Using PBEsol in the unnamed plane-wave code, we seek the thickness of a film with (100) faces for which the mean nearest-neighbour distance of NbAl5Ni2 (I4/mmm) comes to 2.423 Å, allowing a tolerance of 0.002 Å. Because the runs could be performed only at 3.9, 5.9, 7.9 and 9.8 Å, the search for the wanted value is restricted to these settings.

We begin at 5.9 Å, which yields 2.462 Å. The value is too high. Because one run cannot indicate the direction, a second one at 3.9 Å is needed, and it gives 2.423 Å. This meets the target of 2.423 Å within the tolerance, and the search stops.